The task here is to find, among 13 films that contain oxygen, a crystal whose electron affinity is 3.52 eV within 0.10 eV. Each candidate is calculated in turn with PBE in Quantum ESPRESSO 7.5. We begin from the mean nearest-neighbour distance of the candidates, taken from earlier calculations and given in the table that follows.

| candidate | crystal structure | film | mean nearest-neighbour distance (Å) |
|---|---|---|---|
| TiO2(001) | rutile | 4.5 Å | 1.88 |
| GeO2(100) | Pbcn | 6.6 Å | 1.84 |
| InCu3O2(0001) | R-3m | 9.8 Å | 1.95 |
| LaVO4(100) | I4_1/amd | 7.5 Å | 1.84 |
| HfNbO4(001) | P2_1/c | 10.6 Å | 1.97 |
| Na2TaNbO6(11-20) | R-3 | 8.3 Å | 2.00 |
| Cu3AgO2(0001) | R-3m | 12.3 Å | 1.92 |
| HfSiO4(110) | F-43m | 11.7 Å | 1.68 |
| LaSO(110) | Cmce | 8.1 Å | 2.21 |
| TiGeO4(100) | P-42_1m | 4.6 Å | 1.82 |
| SiGeO4(100) | P-42_1m | 6.5 Å | 1.77 |
| TaGaO4(010) | Pmc2_1 | 15.0 Å | 1.95 |
| SrTiO3(100) | I4/mcm | 5.6 Å | 1.97 |

To guide the choice, we rely on earlier results for films that contain oxygen: in these, a larger mean nearest-neighbour distance is mostly found together with a smaller electron affinity.

Starting with SiGeO4(100), we obtain an electron affinity of 5.48 eV. Too high. Following the rule of thumb, we move to a larger mean nearest-neighbour distance and calculate HfNbO4(001) (1.97 Å), which gives 3.55 eV. The result agrees with the target within the tolerance, so the search ends with this crystal.